The band gap of Zr3HfO8 (Amm2) should reach 4.220 eV, within 0.007 eV. The biaxial strain in the (001) plane needed for this is found from PBEsol calculations in VASP 6.6.1. Calculations are available only at the following settings: -3, -2, -1 and 0 %.

The search begins at 0 %, with a result of 4.076 eV.
Since the first run sat at the edge of the available settings and fell short, the next run uses -2 % from the remaining side. The result is 4.173 eV.
A linear estimate from the last two runs points to about -3.0 %. The closest setting available is -3 %, which gives 4.215 eV.
The target of 4.220 eV is thus met within the tolerance, and the search stops here.